### Tuning the lattice parameter a of Al5AsP4 (I-4) through the share of P replaced by Sb

For Al5AsP4 (I-4), the aim is a lattice parameter a of 9.439 Å, within 0.050 Å, and the quantity to be varied is the share of P replaced by Sb. The calculations were carried out at the PBE level in VASP. Calculations are, however, available only at 0, 25, 50, 75 and 100 %, so the answer must be drawn from these settings alone.

At 100 %, the calculation yields 9.689 Å. 50 % is taken next, because the first run, made at the outermost setting, returned a value that was too high and so left only one direction open. The value at 50 % is 9.211 Å.

A straight line through the last two runs reaches the target at about 74 %. The nearest available setting is 75 %, which gives 9.445 Å. This falls within the tolerance, and the search concludes after three runs.